# Search over biaxial strain in the (0001) plane for a target band gap in AlBN2 (P3m1)

Calculations with PBE in VASP were used to determine at which biaxial strain in the (0001) plane the band gap of AlBN2 (P3m1) comes to 3.23 eV, within 0.07 eV. Runs are available at -4.5, -3, -1.5 and 0 % and at no other settings, which means the setting in question can only be one of these.

A first calculation at 0 % yields 3.99 eV. With the first run placed at an extreme setting and its result too high, the remaining choices all lay on one side of it. The search therefore continued with -3 %, and the result there was 3.45 eV. A linear estimate from the last two results places the target near -4.2 %. The closest setting available is -4.5 %, where the value is 3.10 eV. The search ended without a setting inside the tolerance. Between the neighbouring settings -4.5 % and -3 %, the results bracket 3.23 eV, yet both miss it by too much. The closest is -4.5 % with 3.10 eV, while linear interpolation places the target near -3.9 %.

Taken together, the runs described above are summarized below in the order of their execution.

| strain (%) | band gap (eV) |
|---|---|
| 0 | 3.99 |
| -3 | 3.45 |
| -4.5 | 3.10 |